Which of 10 crystals that contain vanadium has a formation energy of −0.40 eV/atom, within 0.05 eV/atom? The formation energy is calculated with PBEsol in VASP, one candidate at a time.

Here is the mean nearest-neighbour distance for each candidate, taken from earlier calculations.

\begin{tabular}{lrr}
\hline
candidate & structure & mean nearest-neighbour distance (Å) \\
\hline
Ta4NbV3C4 & Pm & 2.0839 \\
Sr2ScVO6 & I4/m & 2.0402 \\
Zr2VW3 & Cmmm & 2.6827 \\
HfVCN & P3m1 & 2.1270 \\
ZrVTe3S5 & P1 & 2.4664 \\
Mg4VN4 & P-43m & 2.0437 \\
VW3Si7Ge & Imm2 & 2.5636 \\
TaVSe5 & I4mm & 2.3335 \\
V2GeSn & Pmmm & 2.6288 \\
VN & rock salt & 2.0382 \\
\hline
\end{tabular}

For crystals that contain vanadium, earlier data suggest the mean nearest-neighbour distance and the formation energy mostly rise together: a larger mean nearest-neighbour distance usually means a higher formation energy. This steers the search.

The search opens with ZrVTe3S5, and the result is −0.57 eV/atom. Since the value falls short, we turn to VW3Si7Ge, with a larger mean nearest-neighbour distance of 2.5636 Å. The result is −0.42 eV/atom. That is a match, which ends the search after two runs.